**Choosing the biaxial strain in the (11-20) plane that gives Hf2Mo2C3 (R3m) a wanted density**

The question is at which biaxial strain in the (11-20) plane the density of Hf2Mo2C3 (R3m) reaches 10.74 g/cm³, within 0.02 g/cm³. Calculations with PBE in VASP 6.6.1 answer it. The available settings are limited to 0, +1, +2 and +3 %.

At +3 %, the first run gives 10.44 g/cm³. The current value is too low. From physics, stretching a crystal usually lowers its density. The search therefore moves to +2 %. This run gives 10.59 g/cm³.

The last two runs define a straight line. That line meets the target at about +1.0 %. The next run is at the nearest available setting, +1 %, and gives 10.73 g/cm³. The result lies within the tolerance. The search took three runs in total.